The aim is to find the strain along [100] under uniaxial stress at which the density of BiO2 (C2/c) reaches 9.02 g/cm³, within 0.01 g/cm³. Calculations with PET-OMat-S in UPET 0.3.1 are used to answer this. Because the runs were restricted to -2.4, -1.6, -0.8 and 0 %, intermediate settings are not considered here.

A first calculation is made at 0 % and gives 8.95 g/cm³.

It is known that stretching a crystal usually lowers its density. With the current value too low, the search therefore continues at -1.6 %, where the result is 9.02 g/cm³.

Since the target of 9.02 g/cm³ is met within the tolerance, the search stops here.